Which of 13 crystals of four elements had an elastic constant C33 of 77.75 GPa, to within 10.00 GPa, was determined by calculating one candidate at a time with PET-OMat-S in UPET 0.3.1.

The following table gives the mean nearest-neighbour distance of the candidates, as found in earlier calculations.

| candidate | structure | mean nearest-neighbour distance (Å) |
|---|---|---|
| Hf2SiGeSe2 | P-4m2 | 2.71 |
| Mn6Ga2CN | P4/mmm | 2.04 |
| ZrSi2SnC2 | P3m1 | 2.05 |
| KNbCuN2 | P-4m2 | 2.25 |
| ZrTiRuN3 | P3m1 | 2.13 |
| Mn6GeSnC2 | P4/mmm | 2.08 |
| Pd2RuMo3Si3 | P3m1 | 2.50 |
| Rb2HfCdS4 | P-6m2 | 2.65 |
| TiCuSn2O6 | R3 | 1.98 |
| Mg7CdTe2S6 | P3m1 | 2.51 |
| KGeAsCl2 | P-6m2 | 2.70 |
| LiGa2CuTe4 | I-42m | 2.63 |
| Mn5HgTe4Se2 | P3m1 | 2.66 |

Since earlier results for crystals of four elements had mostly paired a larger mean nearest-neighbour distance with a lower elastic constant C33, this relation was used to pick the next candidate.

The search started with Pd2RuMo3Si3, for which the result was 224.65 GPa.

The value lay above the target. KGeAsCl2, with a larger mean nearest-neighbour distance of 2.70 Å, was calculated next and gave 51.25 GPa.

From the last two results, a straight line gave a mean nearest-neighbour distance of roughly 2.67 Å for the target. Mn5HgTe4Se2, with 2.66 Å, was nearest among those left and gave 53.11 GPa.

The value lay below the target. LiGa2CuTe4, with a smaller mean nearest-neighbour distance of 2.63 Å, was calculated next and gave 53.96 GPa.

Since the value was below the target, the search moved to a smaller mean nearest-neighbour distance with Mg7CdTe2S6, at 2.51 Å, which gave 76.95 GPa.

The result matched the target of 77.75 GPa within the tolerance, so this crystal was the one sought.